Locating a desired longitudinal speed of sound among crystals of space group R3m

Using PET-MAD-S 1.6+D3(BJ) in UPET, the longitudinal speed of sound was computed candidate by candidate to find, among 12 crystals of space group R3m, one at 5.10 km/s within 0.10 km/s.

For all candidates, the mean atomic mass was available beforehand and is listed below.

```
candidate     mean atomic mass (u)
Ga3In2As4P                   76.95
AlGa3Sb3As                   84.54
BaSrCa2N2Cl2                 50.50
YInN2                        57.94
AlGa4P5                      46.07
ZnCdAsI                      94.90
Al5SbAs3P                    51.24
Al2AsP                       39.96
AlGa4N5                      37.59
Y2ScInN4                     49.20
In6BAs7                      87.44
ZnTe                         96.49
```

Earlier results for crystals of space group R3m showed that those with a higher mean atomic mass mostly had a lower longitudinal speed of sound. This trend guided the choice of candidates.

1. The calculation for In6BAs7, the first candidate, yielded 4.07 km/s.
2. This result was too low, so a crystal with a lower mean atomic mass was taken next: AlGa3Sb3As, with 84.54 u, gave 4.38 km/s.
3. The result fell short of the target, so a candidate with a lower mean atomic mass was calculated next. For Ga3In2As4P, with 76.95 u, the result was 4.54 km/s.
4. A linear estimate from the last two results indicated a mean atomic mass of about 50.39 u. The nearest remaining candidate, BaSrCa2N2Cl2 (50.50 u), yielded 5.16 km/s.

This value fell within the tolerance, so the crystal was accepted and the search was concluded.